Among 11 crystals of space group R3m, a crystal with a band gap of 2.76 eV (tolerance 0.10 eV) is sought. Candidates are calculated one after the other with PBE using CP2K 2026.2.

The formation energy of each candidate is known from earlier calculations and is listed in the following table.

| candidate | formation energy (eV/atom) |
|---|---|
| MgHfTiPbO6 | -2.58 |
| Cd5Te4Se | -0.48 |
| Sc2ZnO4 | -2.86 |
| ZnAlInO4 | -2.00 |
| CoNiRu2Si8 | -0.30 |
| ScAuTe2 | -0.63 |
| MgCdSeS | -0.95 |
| Zn2Cd2HgS5 | -0.61 |
| In3TlCdAs4Se | -0.24 |
| ZrC | -0.37 |
| TaSi4C5 | -0.10 |

In earlier results for crystals of space group R3m, the formation energy and the band gap mostly change in opposite directions: a higher formation energy is accompanied by a smaller band gap. The choice of candidates follows this trend.

1. A first calculation is made for Cd5Te4Se, giving 0.33 eV.
2. Since the result is too low, a lower formation energy is required. The candidate Sc2ZnO4 (-2.86 eV/atom) gives 2.76 eV.

The crystal looked for is thus identified, its result matching the target of 2.76 eV.